Which of these 13 crystals of two elements has a longitudinal speed of sound of 7.1 km/s, within 0.1 km/s? We calculate the longitudinal speed of sound one candidate at a time with PET-OMat-S in UPET 0.3.1.

For each candidate, the mean nearest-neighbour distance is known from calculations done before. The values are:

| candidate | mean nearest-neighbour distance (Å) |
|---|---|
| HgS (rock salt) | 2.7898 |
| CoRh (P3m1) | 2.5248 |
| MnF2 (rutile) | 2.1478 |
| TaAs (NiAs type) | 2.6364 |
| Nb2Cu3 (P4/nmm) | 2.6109 |
| CoCu (WC type) | 2.4888 |
| ZnPt (P4/mmm) | 2.6896 |
| Cu5W (P6_322) | 2.5861 |
| Nb3W (P2/m) | 2.8201 |
| Co4B3 (C2/c) | 1.9600 |
| HfZn (CsCl type) | 2.8588 |
| CuPt7 (Fm-3m) | 2.7789 |
| YSb (rock salt) | 3.1040 |

Earlier results for crystals of two elements show that those with a larger mean nearest-neighbour distance mostly have a lower longitudinal speed of sound. We use this to guide the choice. We began with CoCu, whose longitudinal speed of sound comes out at 5.4 km/s. That is too low, so we moved to a crystal with a smaller mean nearest-neighbour distance: Co4B3, at 1.9600 Å. It gives 7.1 km/s. So this is the crystal we were looking for, and the search ends after two runs.